Picking one of the crystals of three elements by its maximum zone-centre phonon frequency without LO shift

Which of 8 crystals of three elements has a maximum zone-centre phonon frequency without LO shift of 251 cm⁻¹, within 10 cm⁻¹? To find out, we calculate the maximum zone-centre phonon frequency without LO shift for one candidate after another with PET-OMat-S in UPET.

Below, each candidate is shown with its mean atomic mass, known beforehand.

```
candidate         mean atomic mass (u)
SiSnPb8 (Cm)                    180.44
CoNi2Pt (Cmmm)                   92.85
Al6NiCu2 (P-3m1)                 38.63
In5As2P3 (I-4m2)                 81.69
Si5Ge2C3 (I-4m2)                 32.17
Ni6Si2Ge (P-6)                   53.44
YIn2N3 (C2/c)                    60.09
V6PtSi (Pm-3)                    66.10
```

The choice is guided by a pattern seen in earlier results for crystals of three elements: a higher mean atomic mass mostly comes with a lower maximum zone-centre phonon frequency without LO shift.

A first calculation for In5As2P3 gives a maximum zone-centre phonon frequency without LO shift of 305 cm⁻¹.

That is too high, so a crystal with a higher mean atomic mass is next: CoNi2Pt, whose mean atomic mass is 92.85 u. It gives 267 cm⁻¹.

The target lies below this value. The next crystal should have a higher mean atomic mass, and SiSnPb8, at 180.44 u, is chosen. Its result is 254 cm⁻¹.

This crystal meets the tolerance, and the search closes after three runs.